# A search over the biaxial strain in the (001) plane for a target basal-plane lattice thermal conductivity at 300 K of NaZnAs (P4/nmm)

Calculations with PET-MAD-S 1.6+D3(BJ) in UPET are used to find a biaxial strain in the (001) plane for NaZnAs (P4/nmm). At that setting, the basal-plane lattice thermal conductivity at 300 K should equal 4.6 W/(m K) within 0.1 W/(m K). Calculations are available only at the following settings: -2.25, -1.5, -0.75 and 0 %.

At 0 %, the starting point, the value is 3.6 W/(m K). The value from the first run is too low. That run used the outermost setting, so nothing lies further in that direction. We therefore turn to -0.75 %, and obtain 3.9 W/(m K). On a linear estimate, the target lies at about -2.50 %. The nearest setting we can use is -2.25 %. There the value is 4.6 W/(m K). The target of 4.6 W/(m K) is thus met. The search required three runs.

All runs are collected in the following table. They appear in the order of calculation.

```
strain (%)  basal-plane lattice thermal conductivity at 300 K (W/(m K))
0                                                                   3.6
-0.75                                                               3.9
-2.25                                                               4.6
```